## Which of the crystals that contain aluminium has the wanted effective hole mass

Which of 8 crystals that contain aluminium has an effective hole mass of 2.598 mₑ, within 0.020 mₑ? The effective hole mass is calculated for one candidate at a time. The calculations use PBEsol in FLEUR. The band gap of every candidate is known from earlier calculations. Here they are.

| candidate | band gap (eV) |
|---|---|
| AlGa2InAs4 (P-4m2) | 0.368 |
| Lu2AlGaO6 (R3) | 4.379 |
| ScAl2GaN4 (P4mm) | 0.671 |
| Al6SbAs3P2 (P31m) | 1.565 |
| YScAl2In2N6 (P3m1) | 1.397 |
| Al4Sb3P (P-43m) | 0.802 |
| AlInP2 (P3m1) | 1.375 |
| Al2AsP (R3m) | 1.254 |

For crystals that contain aluminium, earlier results link two properties. When the band gap is larger, the effective hole mass is mostly larger. The search follows this trend.

AlInP2 is calculated first. The result is 0.297 mₑ. The result is below the target. A crystal with a larger band gap is needed. Lu2AlGaO6 has a band gap of 4.379 eV, and it gives 2.611 mₑ. The search ends here. This crystal is the one sought.